Our target is an effective electron mass of 0.12 mₑ, within 0.01 mₑ, among 10 crystals of space group R3m that contain sulfur. Candidates are calculated one at a time with PBEsol in VASP 6.6.1.

For reference, the table below lists the minimum direct gap of each candidate, taken from earlier calculations.

```
candidate    minimum direct gap (eV)
MgAlGa3CdS8                      1.5
MgZn3SeS3                        1.6
LiSbSO                           2.0
Zn2Cd5S7                         1.1
YAgSO                            1.1
AlCdPS                           1.8
NaBiSeS                          1.4
Mg4HgSe2S3                       0.8
Zn3Hg2S5                         0.3
ZnAl4As4S                        1.3
```

Earlier results for crystals of space group R3m that contain sulfur show that those with a larger minimum direct gap mostly have a larger effective electron mass, and we use this to guide the choice among them. The first candidate is ZnAl4As4S, with an effective electron mass of 0.16 mₑ. To bring the result down, we pick a crystal with a smaller minimum direct gap, namely Zn2Cd5S7 (1.1 eV), and obtain 0.13 mₑ. This meets the target of 0.12 mₑ within the tolerance, so the search ends with this crystal.